CuI (zinc blende): vary share of I replaced by Cl until the mean nearest-neighbour distance is 2.61 Å (tolerance 0.01 Å). Calculated with r2SCAN using VASP 6.6.1. Runs are available only at 0, 25, 50, 75 and 100 %.

Start at 25 %. Result: 2.47 Å. To see which way to go from a value that is too low, run at 50 %. It gives 2.42 Å. The last step went the wrong way, so the next run is at 0 %. It gives 2.61 Å. That meets the tolerance. No further runs needed.